### Strain along [100] under uniaxial stress as a control on the transverse strain of VSn3S8 (P2/m)

This section traces a search for the strain along [100] under uniaxial stress at which the transverse strain of VSn3S8 (P2/m) equals -0.55 %, within 0.05 %, based on PBE+D3(BJ) calculations performed in VASP 6.6.1. Calculations are available only at the following settings: -1.5, -0.75, +0.75 and +1.5 %.

A first calculation at +0.75 % gives a value of -0.27 %. The current value is too high, and the physics offers a clear guide here: a crystal that is stretched in one direction usually shrinks across it. Following this, the search turns to +1.5 %, where the value is -0.54 %. That result is close enough to the target, so no further runs are needed. In total the search took two runs.